Runs with SevenNet-0 in SevenNet are used to find the pressure at which NbB2 (P6/mmm) reaches a lattice parameter c of 3.318 Å. A deviation of up to 0.002 Å is accepted. The settings available for runs are 0, 2.5, 5 and 10 GPa, and no others.

We start at 0 GPa. The result is 3.340 Å.

The value so far is too high. We know that pressure usually shortens the lattice parameters. This points to 5 GPa as the next setting. It gives 3.318 Å. The tolerance is met, so the search ends. It took two runs in total.